Matching a wanted band gap across crystals of space group P4mm that contain oxygen

Target: a band gap of 1.118 eV within 0.060 eV, among 14 crystals of space group P4mm that contain oxygen. Each candidate is calculated in turn with LDA in CP2K.

Below are the formation energies of all candidates, as calculated earlier.

| candidate | formation energy (eV/atom) |
|---|---|
| CoSbO3 | -1.1388 |
| ZrTiGe2O6 | -2.4759 |
| ZrTiPb2O6 | -2.6489 |
| ZnSn5O6 | -1.3384 |
| CdSn5O6 | -1.2553 |
| CuPbO2 | -0.9026 |
| CoAsO3 | -0.9544 |
| ZrTiSn2O6 | -2.5944 |
| SnPbO3 | -1.5291 |
| MgPbO2 | -1.7332 |
| CuSnO2 | -0.9246 |
| CdSnO2 | -1.0602 |
| MgSn5O6 | -1.5279 |
| MgGeO3 | -2.1032 |

Among crystals of space group P4mm that contain oxygen, those with a higher formation energy have mostly had a smaller band gap in earlier results, which guides the search.

First candidate: ZnSn5O6, 0.354 eV. Below the target, so a lower formation energy is tried next. MgGeO3, at -2.1032 eV/atom, gives 1.350 eV. The last two results, joined linearly, point to a formation energy of about -1.9251 eV/atom. Of those left, MgPbO2 is closest (-1.7332 eV/atom). Result 1.622 eV. Against the rule of thumb, the result for MgPbO2 moved away from the target. Formation energy alone does not decide it. Search continues. With the value above the target, MgSn5O6 is chosen for its higher formation energy of -1.5279 eV/atom. It yields 0.337 eV. A straight line through the last two results gives a formation energy of about -1.6527 eV/atom. The nearest candidate left, SnPbO3 with -1.5291 eV/atom, gives 1.137 eV. Close enough to 1.118 eV, so this is the crystal sought.